**Finding the biaxial strain in the (001) plane that gives GeC (rock salt) a chosen density**

Our task is to find the biaxial strain in the (001) plane at which GeC (rock salt) has a density of 6.946 g/cm³, within 0.020 g/cm³. Calculations with r2SCAN, run in VASP, will answer it. The choice is restricted to -3, -1.5, 0, +1.5 and +3 %, since these are the only settings at which a run can be made.

At 0 %, the starting point, the result is 6.838 g/cm³. So far the value is too low. Physics gives a clear hint here: stretching a crystal usually lowers its density. Following that hint, we move to −1.5 % and obtain 6.947 g/cm³. That is close enough to the target of 6.946 g/cm³, so we stop. Interpolation between the runs places exactly 6.946 g/cm³ at about −1.49 %.